**Target mean nearest-neighbour distance of CsRbFe4As4 (Cmmm) by varying the biaxial strain in the (100) plane**

At which biaxial strain in the (100) plane does the mean nearest-neighbour distance of CsRbFe4As4 (Cmmm) reach 2.5794 Å, within 0.0020 Å? Calculations with PBE in the unnamed code answer this. The possible settings are -3.6, -2.4, -1.2 and 0 %, and no others.

A first calculation at 0 % yields 2.5924 Å. Because stretching a crystal usually moves its atoms apart, a result that is too high points to -2.4 %. That run gives 2.5644 Å. A linear estimate from the last two runs puts the target at about -1.1 %, so we run the closest setting, -1.2 %, and get 2.5786 Å. That is within tolerance, so no further run is needed. The search took three runs.